Which pressure brings Ga2InBN4 (P3m1) to the target effective hole mass?

The aim is to find the pressure at which Ga2InBN4 (P3m1) reaches an effective hole mass of 0.62 mₑ, to within 0.01 mₑ. We use LAK calculations, run in VASP. For the structures, we relied on a prior relaxation with r2SCAN. The settings we can compute are limited to 0, 4, 8 and 12 GPa.

The starting point is 0 GPa, with a result of 0.55 mₑ. A first run at the outermost setting gave a value that was too low. The only way to go from there is toward the other end, so we tried 4 GPa next and got 0.58 mₑ. A straight line through the last two runs reaches the target at about 9.3 GPa. The nearest available setting is 8 GPa, which gives 0.62 mₑ. That falls within the tolerance, which finishes the search after three runs.